The task was to find the pressure that brought the mean nearest-neighbour distance of GeSn (wurtzite) to 2.6215 Å, within 0.0010 Å. Calculations were done with GFN1-xTB in tblite. Runs were possible only at 0, 0.5, 1 and 1.5 GPa.

A first run at 1.5 GPa gave 2.6153 Å.

So far the value had been too low. As pressure usually brings the atoms closer together, the search continued at 1 GPa, where the result was 2.6214 Å. This met the target of 2.6215 Å within the tolerance after two runs in total.